Here's a search for the number of layers at which MoS2 (P6_3/mmc) has an ionisation energy of 6.155 eV (tolerance 0.040 eV). All runs are LDA, done in PySCF 2.15.1. The crystal structures were relaxed beforehand with a different method, PBE+D3(BJ). Only 1, 2, 3 and 5 layers are available as settings for the runs, so intermediate values can't be checked directly.

The first run, at 2 layers, gives 5.647 eV. That's too low, and from one run there's no telling which way to go, so the second run is at 5 layers. It gives 5.463 eV. Wrong direction. Going to the other side, at 1 layer, gives 6.176 eV. Good enough, as it's inside the tolerance, and the search ends there.